**How the strain along [001] under uniaxial stress can bring MgZnAl4O8 (F-43m) to a wanted mean nearest-neighbour distance**

At which strain along [001] under uniaxial stress does the mean nearest-neighbour distance of MgZnAl4O8 (F-43m) come to 1.9220 Å, within 0.0010 Å? This question is answered here with MACE-MPA-0 calculations in MACE 0.3.16. Only the settings -3, -2, -1 and 0 % were available for the runs.

At −1 %, the first calculation gives 1.9295 Å. Physics gives a clear hint here: stretching a crystal usually moves its atoms apart. With the value too high, the next setting to try was −2 %, and it produced 1.9215 Å. As this falls within the allowed deviation from 1.9220 Å, the search stopped here, having taken two runs in total. Interpolation between the runs places exactly 1.9220 Å at roughly −1.94 %.